The task was to find the biaxial strain in the (100) plane that brought the volume per atom of Ce3ZrO8 (C2/m) to 12.453 Å³, within 0.020 Å³. Calculations were done with PBEsol in the unnamed plane-wave code. The search was limited to the settings for which runs were possible, namely -1.5, -0.75, 0, +0.75 and +1.5 %.

We started at +0.75 %, which gave 12.606 Å³. The value was too high. Since stretching a crystal usually gives it more volume, the next run used 0 %, which gave 12.525 Å³. A linear estimate from the last two runs put the target near -0.67 %, so we ran at -0.75 %, the closest setting available. It gave 12.445 Å³. That result lay close enough to the target of 12.453 Å³, so no further runs were made.